# Finding the biaxial strain in the (111) plane at which KSrHfBiO6 (F-43m) reaches a given volume per atom

We searched for the biaxial strain in the (111) plane that brings the volume per atom of KSrHfBiO6 (F-43m) to 14.74 Å³ within 0.03 Å³, using PBE in VASP. The calculations are limited to -1.5, -0.75, 0, +0.75 and +1.5 %.

At 0 %, the starting value is 14.55 Å³. Because stretching a crystal usually gives it more volume, a result that is too low points to +0.75 %. That run gives 14.69 Å³. Continuing in the same direction to +1.5 % gives 14.83 Å³, since the last step was not enough. Between the neighbouring settings +0.75 % and +1.5 % the result passes 14.74 Å³, but neither lies within tolerance. The best available is +0.75 %, giving 14.69 Å³. A linear estimate places the target at about +1.02 %.